At which biaxial strain in the (0001) plane does the mean nearest-neighbour distance of Al8Te4Se3S (P3m1) reach 2.500 Å, within 0.001 Å? r2SCAN+D3(BJ) calculations in VASP are used to find out. Runs are available only at -3.6, -2.4, -1.2 and 0 %.

At 0 %, the starting point, the result is 2.529 Å.

The result so far is too high. Since stretching a crystal usually moves its atoms apart, the next run uses −2.4 %, which gives 2.509 Å.

A straight line through the last two runs reaches the target at about −3.5 %. The nearest available setting, −3.6 %, gives 2.499 Å.

This meets the target of 2.500 Å within the allowed deviation. No further runs are needed.

The following table gives every run in the sequence in which it was carried out.

```
strain (%)  mean nearest-neighbour distance (Å)
0                                         2.529
−2.4                                      2.509
−3.6                                      2.499
```